## Finding the strain along [0001] under uniaxial stress that gives HfTiB4 (P6/mmm) a chosen minimum optical phonon frequency

This search uses r2SCAN in VASP 6.6.1 to find the strain along [0001] under uniaxial stress at which HfTiB4 (P6/mmm) reaches a minimum optical phonon frequency of 224 cm⁻¹ within 1 cm⁻¹. Keep in mind that the search is limited to the settings 0, +1.2, +2.4 and +3.6 %, because runs can only be carried out at these.

A first run at +3.6 % returns 208 cm⁻¹. With the starting setting at one extreme and its result too low, the remaining options all lay in one direction. Following that direction, +2.4 % was run next and gave 213 cm⁻¹. A straight line through the last two runs reaches the target at about -0.2 %. The nearest available setting is 0 %, which gives 224 cm⁻¹. The value is within the tolerance, which completes the search after three runs.